This entry searches 12 crystals with the rock-salt structure for one with a density of 2.18 g/cm³, within 0.40 g/cm³. Each candidate is calculated in turn with PBEsol+D3(BJ)+ATM in GPAW 26.7.0.

Below is the mean atomic mass of each candidate, known beforehand.

```
candidate	mean atomic mass (u)
NiO	37
LiH	4
PbTe	167
TiC	30
CaO	28
CoO	37
HfN	96
CsH	67
SnTe	123
AgCl	72
HfC	95
ZrC	52
```

Earlier results for crystals with the rock-salt structure show that those with a higher mean atomic mass mostly have a higher density, which helps guide the choice.

Starting with NiO, the calculation gives 7.04 g/cm³. To bring the value down, a crystal with a lower mean atomic mass is needed. LiH, with a mean atomic mass of 4 u, gives 0.89 g/cm³. A linear estimate from the last two results points to a mean atomic mass of about 11 u. CaO, at 28 u, is the nearest of those left, and its result is 3.51 g/cm³. After three runs, the search ends without a match. The results so far and the rule that guided the search point to a mean atomic mass between 4 u and 28 u, but none of the untried candidates falls in that range. The closest result was that of LiH, at 0.89 g/cm³.